For MoSeS (single layer), the film height depends on the biaxial strain in its plane. The aim is a film height of 3.18 Å, within 0.01 Å. We calculate it with PBEsol in VASP 6.6.1. Calculations are available only at the following settings: -2, -1, 0, +1 and +2 %.

The first run, at 0 %, gives 3.22 Å. The value is above the target. The direction to move is not yet known, so we try +2 %. The result is 3.18 Å. That value falls within the tolerance, and the search stops here.